## Pressure and the volume per atom of VWO5 (I4mm)

PBEsol calculations in SIESTA 5.4.2 locate the pressure that gives VWO5 (I4mm) a volume per atom of 16.14 Å³, within 0.03 Å³. The setup permits calculations at 0, 1.5, 3 and 4.5 GPa and at no other settings.

The first run, at 1.5 GPa, gives 16.29 Å³.

The current result is too high, and pressure lowers the volume per atom. The search therefore tries 3 GPa next and obtains 16.12 Å³.

The target is met at 3 GPa, where the value is 16.12 Å³. The search uses two runs.

Interpolating between the runs, exactly 16.14 Å³ would occur at about 2.82 GPa.